**Choosing the share of C replaced by Ge for a wanted mean nearest-neighbour distance of C (diamond)**

Target: a mean nearest-neighbour distance of 1.650 Å for C (diamond), within 0.040 Å. The share of C replaced by Ge is varied in AM05 runs with VASP 6.6.1. The only available settings are 0, 12.5, 50, 75 and 100 %.

The first run, at 0 %, gives 1.539 Å. The opening run took the outermost setting and fell short of the target. This leaves a single direction open. Moving to 50 % gives 1.989 Å. A straight line through the last two runs reaches the target at about 12 %. The nearest available setting, 12.5 %, gives 1.647 Å. The target, 1.650 Å, is reached within tolerance, so the search ends here after three runs.

Below are all runs from this page, in the order they were made.

\begin{tabular}{lr}
\hline
share replaced (\%) & mean nearest-neighbour distance (Å) \\
\hline
0 & 1.539 \\
50 & 1.989 \\
12.5 & 1.647 \\
\hline
\end{tabular}